This search varies the pressure for LiNiSO (R3m). The target is a lattice parameter a of 2.983 Å, give or take 0.005 Å. The calculations use PBEsol in VASP. Calculations can be done for 0, 4, 8 and 16 GPa and for no other setting.

At 0 GPa, the first run yields 3.044 Å. So far the result is too high. Since pressure usually shortens the lattice parameters, the next run uses 8 GPa. The result is 2.984 Å. This result meets the target. The search stops after two runs.